We want to find the biaxial strain in the (001) plane at which NaLi2CuO2 (I4mm) has a band gap of 3.420 eV, to within 0.010 eV. The calculations use TASK in GPAW 26.7.0. The geometries come from an earlier relaxation with PBEsol. In this set of calculations, runs are possible at -3, -1.5, 0, +1.5 and +3 % and nowhere in between.

The first run, at 0 %, gives 3.452 eV. The value is too high, and one run alone does not show the direction, so we add a run at -1.5 %. Result: 3.505 eV. From a linear estimate, the target should lie near +0.9 %. The closest setting available is +1.5 %, giving 3.401 eV. There is no setting that meets the target. It lies between the results for 0 % and +1.5 %, and neither is close enough. We keep +1.5 % as the closest, with 3.401 eV, and note that a linear interpolation gives about +0.9 % for 3.420 eV.